The search covers 10 crystals that contain tin, of which one with a band gap of 0.6 eV, to within 0.1 eV, is required. Each candidate is calculated individually with PBE in SIESTA. The candidates, together with their mean nearest-neighbour distances from earlier calculations, are listed below.

```
candidate   structure  mean nearest-neighbour distance (Å)
NaSnP          P6_3mc                               2.7551
GeSn3O8            P2                               2.0074
Sr3ZrSn2O9     P4/mmm                               2.2397
SrGaSnH          P3m1                               2.2155
GeSn        NiAs type                               2.9533
Si3SnO8          Fmm2                               1.6555
TiSnS4           Cmmm                               2.4631
Ni3CuSn2Bi         Cm                               2.5708
SiGeSnO6           P1                               1.7313
LaFePtSn2       I-4m2                               2.8296
```

Earlier results for crystals that contain tin show that those with a larger mean nearest-neighbour distance mostly have a smaller band gap, and this guides the choice of candidates. For SrGaSnH, the first candidate, the calculation yields 0.4 eV. Being too low, this value points to a crystal with a smaller mean nearest-neighbour distance. GeSn3O8, with 2.0074 Å, is calculated next and gives 0.5 eV. The result matches the target of 0.6 eV, so this crystal is the one sought.